This search targets a minimum direct gap of 2.937 eV, within 0.010 eV, for Ge2SiN4 (P2_1/m). The variable is the biaxial strain in the (001) plane, and PBE+D3(BJ) calculations in Quantum ESPRESSO supply each value. A prior relaxation with PBEsol supplies the crystal structures for these calculations. We restrict the runs to -1.5, -0.75, 0, +0.75 and +1.5 %, and no intermediate settings are computed.

A first run at 0 % returns 3.003 eV.

This is too high, and a single run does not show which way to go, so a second run follows at −1.5 %. It gives 3.096 eV.

A linear estimate places the target at about +1.06 %. Taking the nearest available setting, +0.75 %, we obtain 2.936 eV.

The value now falls within the tolerance, which ends the search after three runs.